Consider 10 crystals of three elements. Using PBE in VASP, we calculate the maximum zone-centre phonon frequency without LO shift candidate by candidate until one reaches 688 cm⁻¹ within 20 cm⁻¹.

The volume per atom of every candidate is already known from earlier calculations, and the values are collected in the following table.

```
candidate  structure  volume per atom (Å³)
Hf2TiC3       I4/mmm                 11.85
HfSiSe4         Cmmm                 23.85
NaMgAs        P4/nmm                 23.36
Ga3AlN4        P-43m                 11.48
YScO3           P3m1                 12.60
CuAgCl2          R3m                 23.22
Zn5Te3Se2        R3m                 27.14
InCuSe2     P6_3/mmc                 27.61
Ga3As2P         Imm2                 22.72
MnCrTe2       P4/mmm                 23.60
```

Earlier results for crystals of three elements show that volume per atom and maximum zone-centre phonon frequency without LO shift mostly move in opposite directions, so that a larger volume per atom tends to go with a smaller value of maximum zone-centre phonon frequency without LO shift. We use this to guide the choice among the candidates.

1. The search opens with MnCrTe2, whose maximum zone-centre phonon frequency without LO shift is 170 cm⁻¹.
2. We are below the target and therefore move to a smaller volume per atom. For Ga3AlN4, at 11.48 Å³, we find 675 cm⁻¹.

With this result the search ends, since the crystal matches the target of 688 cm⁻¹.